For Si (diamond), the mean nearest-neighbour distance should be 2.3479 Å, within 0.0010 Å. Which shear strain between [001] and [110] gives this? PBEsol calculations in SIESTA are used to find out. The choice of setting is limited to 0, +1.5, +3 and +4.5 %.

We begin at +1.5 % and get 2.3545 Å. The result is too high. To find which way to go, the next run is at +3 %. It gives 2.3473 Å. This is within the tolerance. The search ends. To hit 2.3479 Å exactly, interpolation suggests a setting of about +2.88 %.